Selecting a crystal from crystals of space group P6_3/mmc by its density

The task is to find, among 12 crystals of space group P6_3/mmc, one with a density of 8.68 g/cm³ to within 0.10 g/cm³. I run r2SCAN in VASP for one candidate after another.

The table below lists the mean atomic mass of each candidate, which is already known.

| candidate | mean atomic mass (u) |
|---|---|
| CaIn2As2 | 83.9 |
| SnTe | 123.2 |
| AlAs | 51.0 |
| MoS2 | 53.4 |
| AlN | 20.5 |
| ZnO | 40.7 |
| InSb | 118.3 |
| KCl | 37.3 |
| SrTl2 | 165.5 |
| AlP | 29.0 |
| P | 31.0 |
| RbBr | 82.7 |

The choice follows what earlier results show for crystals of space group P6_3/mmc, namely that the density tends to rise with the mean atomic mass. I start with P, which gives 3.48 g/cm³. Below the target. A crystal with a higher mean atomic mass comes next, SrTl2 with 165.5 u, giving 8.71 g/cm³. This crystal meets the target, and I end the search.